### Finding the biaxial strain in the (001) plane that gives CO2 (C2) a chosen mean nearest-neighbour distance

For CO2 (C2), the question is at which biaxial strain in the (001) plane the mean nearest-neighbour distance reaches 1.388 Å, within 0.001 Å. Calculations with PBEsol in VASP 6.6.1 answer it one run at a time. It helps to keep in mind that the calculations cover just -4.5, -3, -1.5 and 0 %, and nothing beyond these settings.

We begin at −3 %, which gives 1.380 Å. The value so far is too low. Since stretching a crystal usually moves its atoms apart, the next setting to try is 0 %, on the side this points to. It gives 1.387 Å. At 0 % the result is 1.387 Å, which meets the target of 1.388 Å. The search took two runs.